At which biaxial strain in the (001) plane does the mean nearest-neighbour distance of ZrTi3Si4 (Pm) come to 2.521 Å, within 0.003 Å? This is answered by PBEsol calculations carried out in VASP. Only 0, +1.2, +2.4 and +3.6 % are supported as settings for new runs.

The calculation at +2.4 % yields 2.531 Å. It is known that stretching a crystal usually moves its atoms apart. With the current value too high, +1.2 % was therefore chosen next, and 2.514 Å was obtained. The target of 2.521 Å is bracketed by the adjacent settings +1.2 % and +2.4 %, neither of which is close enough. The best available result is therefore 2.514 Å, from +1.2 %. A straight line between the two results reaches 2.521 Å at approximately +1.7 %.